Using PBEsol in VASP, we searched for the pressure that brings the band gap of Sc2AlGaO6 (R3) to 4.911 eV, with a tolerance of 0.005 eV. The set of settings we were able to run comprises 0, 2.5, 5, 7.5 and 10 GPa and nothing else.

We began at 0 GPa and obtained 4.764 eV. After the first run, made at an extreme of the range, came out too low, the direction of the search was fixed, and the following run at 5 GPa produced 4.896 eV.

Since the previous step moved the right way without reaching the target, the next run was placed further on, at 10 GPa, giving 4.924 eV. Following a straight line through the previous two results, we expected to meet the target at about 7.7 GPa. The closest available setting, 7.5 GPa, gave 4.911 eV. This lies within the tolerance, so the search ended here after four runs.